Runs with G0W0@PBEsol in VASP are used to find the strain along [0001] under uniaxial stress at which ZnO (wurtzite) reaches a band gap of 1.83 eV. A deviation of up to 0.01 eV is accepted. The geometries used here were relaxed with PBE first. We can run at -1.2, 0, +1.2 and +2.4 %. No other settings are possible.

A run at 0 % comes first. It gives 1.88 eV. This lies above the target. A second run at +2.4 % should show which way to go. It yields 1.78 eV.

A straight line through the two latest points suggests +1.2 %. Running at +1.2 %, as close as the settings allow, gives 1.83 eV. The tolerance is met, so the search ends. It took three runs in total.